**Selection of a crystal with a prescribed density of states near the Fermi level from crystals that contain cobalt**

The question considered is which of 12 crystals that contain cobalt reaches a density of states near the Fermi level of 0.302 states/eV per atom, with a tolerance of 0.030 states/eV per atom. The density of states near the Fermi level is computed candidate by candidate, with PBE in CP2K.

The mean nearest-neighbour distance of each candidate is known from earlier calculations and is listed below.

```
candidate     structure  mean nearest-neighbour distance (Å)
CoPtSiGe           Pmm2                                 2.40
CoPd3Si3Ge           Pm                                 2.40
Ta3Co3SiGe2         P-6                                 2.45
Co2Pd2Te2SeS       P3m1                                 2.55
CoPdSi2          Pmc2_1                                 2.32
CoIrSi4            R-3m                                 2.33
NbAlCoRh           P4mm                                 2.55
Co2PtGe         Heusler                                 2.58
MnCo          CsCl type                                 2.47
CoGe2         CdI2 type                                 2.43
TaAlCoRh           P4mm                                 2.56
CoNi2Pt            C2/m                                 2.54
```

Earlier results for crystals that contain cobalt show that those with a larger mean nearest-neighbour distance mostly have a higher density of states near the Fermi level. This guides the choice of the next candidate. The first candidate is Co2Pd2Te2SeS, with a density of states near the Fermi level of 0.846 states/eV per atom. The value is above the target. Next comes a crystal with a smaller mean nearest-neighbour distance: CoPd3Si3Ge, at 2.40 Å. Its result is 0.305 states/eV per atom. The search therefore ends with this crystal, having required two runs in total.